Using r2SCAN in the unnamed code, I searched for the biaxial strain in the (100) plane that brings the density of LuScSi2O7 (C2) to 4.756 g/cm³, within 0.010 g/cm³. The available settings are 0, +1.2, +2.4 and +3.6 %. No runs are possible between or beyond these values.

The first run, at 0 %, gave 4.895 g/cm³. The current value is too high. Stretching a crystal usually lowers its density, so I chose +2.4 % as the next setting. It gave 4.760 g/cm³. Since this lies within the tolerance, no further runs were needed. The search took two runs in total.